# Share of Ti replaced by Hf required for a target volume per atom in Ba2SrTi3O9 (Cmmm)

Calculations with PBEsol in SIESTA 5.4.2 are used to find the share of Ti replaced by Hf at which Ba2SrTi3O9 (Cmmm) has a volume per atom of 14.20 Å³, within 0.09 Å³. Calculations can be carried out at 0, 33.3, 66.7 and 100 % and at no other settings.

The first run, at 33.3 %, gives 12.96 Å³.

The value lies below the target. To establish the direction, a further run is made at 100 %, which gives 14.15 Å³. With this, 14.20 Å³ is reached within the tolerance, and no further setting is tried.